For TaNbV2O10 (Amm2), we seek the biaxial strain in the (001) plane that brings the band gap to 1.595 eV, allowing a deviation of 0.008 eV. The values come from SIESTA 5.4.2 calculations with PW91. Calculations are available at 0, +1, +2 and +3 % and at no other settings.

We begin at 0 %, where the calculation yields 1.448 eV.

The first run was placed at one end of the range of settings, and its result came out too low. Only settings on one side are left to try, so the search moves to +1 %, which gives 1.501 eV.

Drawing a straight line through the two latest points, one expects the target at roughly +2.8 %. At +3 %, the nearest setting available, the calculation gives 1.600 eV.

Here the result agrees with the target of 1.595 eV to within the tolerance, and the search closes after three runs.

The complete sequence of runs, as carried out, is summarised in the following table.

| strain (%) | band gap (eV) |
|---|---|
| 0 | 1.448 |
| 1 | 1.501 |
| 3 | 1.600 |